For ZrHfSiGeO8 (I-4), we look for the strain along [100] under uniaxial stress that brings the minimum direct gap to 6.243 eV, allowing a deviation of 0.007 eV, and we do so by running HSE06@PBE calculations in GPAW. The crystal structures used here had been relaxed beforehand with PBE. The calculations, however, can be carried out only at 0, +0.75, +1.5 and +2.25 %, so any answer has to come from among these settings.

We begin at +2.25 %, where the calculation yields 6.142 eV. A value that is too low at an end of the range tells us which way to go, since settings exist on one side only. The next step is +0.75 %, and this run gives 6.247 eV.

The result therefore lies close enough to the target of 6.243 eV, and we stop after two runs. If we interpolate between the runs, the value of exactly 6.243 eV corresponds to about +0.807 %.